The search concerns HfTa2NbC4 (Cm): which biaxial strain in the (001) plane gives a volume per atom of 11.183 Å³, within 0.020 Å³? It is carried out with PET-MAD-S 1.6 in UPET. Calculations are possible at -2.25, -1.5, -0.75 and 0 % and at no other setting.

The search begins at −2.25 %, which gives 11.069 Å³. The value so far is too low. Since stretching a crystal usually gives it more volume, −0.75 % was run next. It gave 11.302 Å³. The last two runs, joined by a straight line, point to about −1.52 %. At −1.5 %, the nearest available, 11.185 Å³ is obtained. With this, the target of 11.183 Å³ is matched within the tolerance. The search ends here.